We search 13 crystals of space group Cm that contain germanium for a band gap of 0.686 eV, within 0.040 eV, using r2SCAN calculations in VASP, one candidate after another. The crystal structures were relaxed beforehand with PBEsol, a different method from the one used for these values.

Each candidate's mean atomic mass is given below. It does not need to be calculated:

| candidate | mean atomic mass (u) |
|---|---|
| Si3Ge5Sn2 | 68 |
| Pd8Si5Ge3 | 76 |
| Si5Ge7 | 54 |
| Mg2GeSnO6 | 34 |
| Ge3TeSeS | 76 |
| Mg4GeSnSe4O4 | 48 |
| Si3Ge3SnC | 54 |
| Ge3Sn | 84 |
| Pt8Si5Ge3 | 120 |
| Ni8Si5Ge3 | 52 |
| Si3Ge | 39 |
| Si9Ge | 33 |
| MgZnGe2O6 | 33 |

Among crystals of space group Cm that contain germanium, earlier results show that a higher mean atomic mass mostly goes with a smaller band gap. We use this to choose the next candidate.

The search begins with Ni8Si5Ge3, whose band gap is 0.000 eV.

The result is too low, so the search moves to a lower mean atomic mass. For Si9Ge, with 33 u, the value is 0.759 eV.

Drawing a straight line through the last two results gives a mean atomic mass of about 35 u. The closest remaining candidate is Mg2GeSnO6, at 34 u, which gives 0.868 eV.

Contrary to the rule of thumb, the result for Mg2GeSnO6 lies further from the target, which shows that mean atomic mass is not all that matters. We carry on. Since the result is too high, we pick a crystal with a higher mean atomic mass, namely Si3Ge (39 u), and get 0.708 eV.

Since the result lies within the tolerance, the search is over and this crystal is the one sought.